Among 10 crystals of space group C2/m, we searched for one with a band gap of 6.21 eV to within 0.10 eV. Each candidate was calculated in turn with PBE0 as implemented in the unnamed code. The calculations used structures that had previously been relaxed with PBEsol.

The table below gives the known mean atomic mass for each candidate.

| candidate | mean atomic mass (u) |
|---|---|
| Nb4Cu2O11 | 40 |
| Al2Ga2SiO8 | 27 |
| Nb4Ag2O11 | 45 |
| Sc3GaIn2N6 | 43 |
| Li2Nb4O11 | 33 |
| CeYAg2Se4 | 95 |
| Li2Cu2TeO6 | 33 |
| Sc3Al2InN6 | 32 |
| NaAl3Ag2O6 | 35 |
| Cs2BiSbTe4 | 138 |

Among crystals of space group C2/m, a higher mean atomic mass mostly goes with a smaller band gap, according to earlier results. We use this to guide the search. For the first candidate, Li2Nb4O11, the band gap came out as 4.98 eV. The last result fell short of the target. We therefore moved to a lower mean atomic mass and calculated Al2Ga2SiO8 (27 u), obtaining 6.25 eV. It is therefore the crystal that was looked for. The search required two runs.